# Which biaxial strain in the (001) plane gives Ni3IrSi3Ge (Pm) the required in-plane stress

PET-MAD-S 1.6 calculations in UPET 0.3.1 locate the biaxial strain in the (001) plane that gives Ni3IrSi3Ge (Pm) an in-plane stress of −2.21 GPa, within 0.40 GPa. We can run calculations only at -1.5, -0.75, +0.75 and +1.5 %.

A first calculation at −1.5 % returns −4.26 GPa. The current result is too low, and more stretching needs more tensile stress. The search therefore tries −0.75 % next and obtains −2.06 GPa. This lies within the tolerance around the target of −2.21 GPa, so the search stops after two runs. An interpolation between runs puts the exact value of −2.21 GPa near −0.801 %.